Selecting from crystals of space group Pm by shear modulus

Which of 9 crystals of space group Pm has a shear modulus of 48 GPa, within 1 GPa? The shear modulus is calculated with PET-MAD-S 1.6+D3(BJ) in UPET, one candidate at a time. The table lists the mean nearest-neighbour distance of every candidate, taken from earlier calculations.

```
candidate,mean nearest-neighbour distance (Å)
Mo4TeSe2S5,2.4499
Si3GeSn2N8,1.7971
Ga4AsP3,2.3583
Al4AsP3,2.3715
Bi4Sb4Te5Se6S,2.9237
In4AsP3,2.5532
Mg2Cd2TeSeS2,2.5272
Ga2In2TeSe3,2.5343
Hf3SiGe2N8,1.8632
```

Guide for crystals of space group Pm, from earlier results: a larger mean nearest-neighbour distance mostly comes with a lower shear modulus.

Al4AsP3 is run first and yields 46 GPa. Too low, so next is Ga4AsP3, with its smaller mean nearest-neighbour distance (2.3583 Å). It comes out at 48 GPa. With this result the search is complete: this crystal meets 48 GPa.